This experiment searches 12 crystals that contain sulfur for a longitudinal speed of sound of 3.742 km/s, allowing 0.080 km/s either way. Each candidate is calculated separately with PET-OMat-S, using UPET.

As a guide, the mean atomic mass of each candidate, already known, is listed in the following table.

<table>
<tr><th>candidate</th><th>mean atomic mass (u)</th></tr>
<tr><td>Cd3CoSe3S (Amm2)</td><td>83.14</td></tr>
<tr><td>TiRuS4 (Cmmm)</td><td>46.20</td></tr>
<tr><td>Cd5Hg3Se4S4 (R3m)</td><td>100.50</td></tr>
<tr><td>HfPt2SnS8 (C2/m)</td><td>78.65</td></tr>
<tr><td>Sn4TeSe2S5 (Cm)</td><td>76.72</td></tr>
<tr><td>Na3CaYS4 (P-43m)</td><td>36.24</td></tr>
<tr><td>In2CdS4 (spinel)</td><td>67.18</td></tr>
<tr><td>K6SeS2 (I4/mmm)</td><td>41.96</td></tr>
<tr><td>Zn2Pb3Se2S3 (Cm)</td><td>100.65</td></tr>
<tr><td>Li2InBS4 (I-4)</td><td>33.47</td></tr>
<tr><td>MgZn2CdS4 (Amm2)</td><td>49.46</td></tr>
<tr><td>Mg3Zn2BeCd2S8 (Cmm2)</td><td>43.37</td></tr>
</table>

The choice of candidates is guided by a trend seen in earlier results for crystals that contain sulfur: where the mean atomic mass is higher, the longitudinal speed of sound is mostly lower.

Candidate 1 is In2CdS4, giving 4.441 km/s.

Because the last result exceeds the target, Cd3CoSe3S is taken next for its higher mean atomic mass of 83.14 u. Its result is 3.697 km/s.

This crystal is the one that was looked for, so the search ends here.